Crystals that contain bismuth: crystal with a given minimum direct gap

We seek, among 13 crystals that contain bismuth, one whose minimum direct gap is 3.005 eV within 0.100 eV, calculating the minimum direct gap of one candidate at a time with r2SCAN in VASP 6.6.1. The crystal structures were relaxed beforehand with PBE. The mean atomic mass of each candidate is already known:

```
candidate    structure  mean atomic mass (u)
TaV2BiO10           Pm                  46.6
LiZrHfBiO6         I-4                  58.2
GeBi2Te2Se2       Pmm2                 129.1
BiSbS3              C2                  85.4
Na3Li3Bi2         P3m1                  63.5
Cs2BiAsO4           C2                  76.7
GaBiO3            C2/m                  65.3
BiSbTe3             Cc                 142.7
ScBiTeO2          I4mm                  82.7
Sc2AlBiO6           R3                  42.2
NbBiTe5             Pm                 134.3
BiVO4         I4_1/amd                  54.0
BiSb3Te3Se3         Cm                 119.4
```

The choice is guided by earlier results for crystals that contain bismuth, in which those with a higher mean atomic mass mostly have a smaller minimum direct gap.

First, GeBi2Te2Se2. Result: 0.202 eV.

The result falls short of the target. Next: Sc2AlBiO6, whose mean atomic mass is lower (42.2 u). Result: 2.965 eV.

The result matches the target 3.005 eV, so this is the crystal looked for. The search stops after two runs.